Finding the thickness of a film with (001) faces that gives GeO2 (I4_1/amd) a chosen mean nearest-neighbour distance

Runs with PBE in CP2K 2026.2 are used to find the thickness of a film with (001) faces that brings the mean nearest-neighbour distance of GeO2 (I4_1/amd) to 1.9149 Å, within 0.0009 Å. The choice is limited to 6.8, 9.1, 11.4 and 13.7 Å, since runs are possible only there.

The search starts at 13.7 Å, which gives 1.9081 Å. Too low at the end of the range: the first run leaves only one side to search. Running 9.1 Å next gives 1.9151 Å. This is within the tolerance, so the search ends after two runs.